Among 15 crystals that contain tellurium, one with a shear modulus of 23.0 GPa, within 0.7 GPa, is sought. Candidates are calculated one at a time with LDA in GPAW. For each candidate, the volume per atom is known from earlier calculations:

| candidate | volume per atom (Å³) |
|---|---|
| MgHg2Te3 (I-4m2) | 32.9 |
| LiAlTe2 (R-3m) | 23.0 |
| Zn2CdTe3 (P3m1) | 28.6 |
| ZnHg3Te4 (P-4m2) | 31.5 |
| GaTe (rock salt) | 23.7 |
| Al2Si2TeS (P2/m) | 23.5 |
| ZnTe (rock salt) | 21.8 |
| Hg4Te3S (P-43m) | 30.9 |
| MgTe (wurtzite) | 32.3 |
| ZnHg2Te3 (I-4m2) | 31.0 |
| Cd2TeSe (P3m1) | 29.7 |
| MoTeSe (P-6m2) | 21.4 |
| ZnCdTe2 (P-4m2) | 29.5 |
| BeCd2Te2S (I-4m2) | 25.7 |
| Hg4TeS3 (P-43m) | 26.7 |

The choice is guided by earlier results for crystals that contain tellurium: where the volume per atom is larger, values of shear modulus are mostly lower.

Calculated first, ZnCdTe2 gives 20.2 GPa. Too low. Moving to a smaller volume per atom, the next candidate is Zn2CdTe3 (28.6 Å³), which yields 21.9 GPa. Linear estimate from the last two results: a volume per atom of about 28.0 Å³. Next is Hg4TeS3, nearest at 26.7 Å³, giving 14.3 GPa. The step to Hg4TeS3 went away from the target despite the rule of thumb. Since the volume per atom is not all that counts, the search goes on. Since the value falls short, a candidate with a smaller volume per atom comes next. That is ZnTe (21.8 Å³), which gives 29.7 GPa. Through the last two results, a straight line meets the target near a volume per atom of 23.9 Å³. GaTe, with 23.7 Å³, is closest of those left and gives 25.2 GPa. The last two results, joined by a straight line, suggest a volume per atom of about 24.6 Å³. Among the rest, BeCd2Te2S (25.7 Å³) is nearest. It gives 22.8 GPa. Being close enough to 23.0 GPa, this crystal ends the search.